**Adjusting biaxial strain in the (001) plane to reach a given Fermi velocity in FeNi (P4/mmm)**

At which biaxial strain in the (001) plane does FeNi (P4/mmm) have a Fermi velocity of 4.50 ×10⁵ m/s, within 0.01 ×10⁵ m/s? This is determined with PBE calculations in CP2K. Only the following settings are available for runs: -2, -1, 0 and +1 %.

A first calculation at 0 % yields 4.64 ×10⁵ m/s. Above target, direction unknown. Next run at +1 %: 4.50 ×10⁵ m/s. With this result inside the tolerance, the search ends. It took two runs.